# The strain along the line at right angles to a shortest lattice vector under uniaxial stress required for a prescribed mean nearest-neighbour distance in NbWS4 (single layer)

The aim is to find the strain along the line at right angles to a shortest lattice vector under uniaxial stress at which the mean nearest-neighbour distance of NbWS4 (single layer) equals 2.408 Å to within 0.001 Å. I use PBEsol calculations carried out with GPAW. For this question I was limited to -2, -1, 0, +1 and +2 %.

The initial run at 0 % gives a value of 2.411 Å. At this point my result was too high. It is known that stretching a crystal usually moves its atoms apart, so the next setting I chose was -1 %, and it yielded 2.408 Å. The result agrees with 2.408 Å within the tolerance, which concluded the search. In total I made two runs.